Our task is to find the biaxial strain in the (0001) plane at which Si3Ge5 (R3m) has a mean nearest-neighbour distance of 2.3795 Å, within 0.0030 Å. Calculations with LDA, run in VASP, will answer it. The choice is restricted to -1.5, 0, +1.5 and +3 %, since these are the only settings at which a run can be made.

At −1.5 %, the starting point, the result is 2.3711 Å.

So far the value is too low. Physics gives a clear hint here: stretching a crystal usually moves its atoms apart. Following that hint, we move to 0 % and obtain 2.3858 Å. The target of 2.3795 Å lies between the results for −1.5 % and 0 %, two neighbouring settings, but neither result is within the tolerance. The closer of the two is 0 %, with 2.3858 Å. A straight line between the two results reaches the target at about −0.6 %.